### Volume per atom of AlN (zinc blende) as a function of share of Al replaced by Sc

The target is a volume per atom of 14.521 Å³ for AlN (zinc blende), to within 0.200 Å³. The setting varied is share of Al replaced by Sc, and each run uses optB86b-vdW in VASP 6.6.1. Of all possible settings, only 0, 25, 50, 75 and 100 % are covered by calculations.

The search begins at 0 %, with a result of 10.572 Å³.
Too low a value at the very first setting, which lies at one end of the range, leaves settings on one side only. Of these, 50 % is tried next and gives 12.435 Å³.
The last step went the right way but not far enough, so the next run goes further, to 100 %. It gives 14.432 Å³.
Here the result is close enough to 14.521 Å³ to fall within the tolerance, which ends the search.